**Finding the share of Ti replaced by Zr that gives TiNiSn (half-Heusler) a target Young's modulus**

At which share of Ti replaced by Zr does the Young's modulus of TiNiSn (half-Heusler) come to 195.63 GPa, within 0.60 GPa? Calculations with PBEsol in VASP 6.6.1 answer the question. A run is possible at 0, 25, 50, 75 and 100 %, and at no setting in between or beyond.

The first run, at 100 %, gives 199.86 GPa.

A value that is too high at the outermost setting leaves only one direction open. The search therefore tries 50 % next and obtains 191.52 GPa.

The last two runs, joined by a straight line, point to about 75 %. The closest available setting, 75 %, gives 195.34 GPa.

The result is close enough to the target, and no further run is needed.